Which of the crystals that contain titanium has the wanted maximum zone-centre phonon frequency without LO shift

Which of 12 crystals that contain titanium has a maximum zone-centre phonon frequency without LO shift of 273.44 cm⁻¹, within 10.00 cm⁻¹? The maximum zone-centre phonon frequency without LO shift is calculated for one candidate at a time, with MACE-MPA-0 in MACE.

The table below gives the volume per atom for each candidate. The values come from earlier calculations.

| candidate | structure | volume per atom (Å³) |
|---|---|---|
| LaTiRu2O6 | R3 | 12.08 |
| SrTiSnPbO6 | Pmmm | 13.12 |
| TiSnPb2O6 | Pm | 13.73 |
| Ti3MoN2 | Imm2 | 12.55 |
| TiNbV2Si8 | Pmm2 | 13.71 |
| Zr2TiNbO8 | P-4m2 | 11.18 |
| TiNbSi4 | Amm2 | 14.61 |
| NaLuTi2O6 | Amm2 | 11.91 |
| Ti2ZnPt | P4mm | 15.49 |
| ZrHfTiN3 | Imm2 | 11.27 |
| Ba2LaTi3O8 | P4/mmm | 13.67 |
| La2TiCoS6 | P4/mmm | 19.79 |

For crystals that contain titanium, those with a larger volume per atom mostly have a lower maximum zone-centre phonon frequency without LO shift. This guides the choice.

Start with ZrHfTiN3. The result is 520.43 cm⁻¹. The result is above the target. We pick a crystal with a larger volume per atom. This is Ti2ZnPt, at 15.49 Å³. It gives 270.78 cm⁻¹. This is the crystal we were looking for.